The aim of this part of the work was to locate the biaxial strain in the (001) plane for which the effective electron mass of Zr3HfO8 (P-4m2) equals 0.897 mₑ within a tolerance of 0.007 mₑ. The calculations were carried out with PBEsol in VASP 6.6.1. Since runs are possible only at -3, -1.5, 0, +1.5 and +3 %, the answer is restricted to these values.

At 0 %, the initial run gives 0.814 mₑ.

The value is below the target, but a single point cannot reveal which way to move, so a further calculation at -1.5 % was performed. It gives 0.845 mₑ.

From a linear estimate through the previous two runs, the target should lie at about -4.0 %. The closest setting that can be used is -3 %, and it gives 0.893 mₑ.

This value lies within the tolerance, so the search was complete after three runs.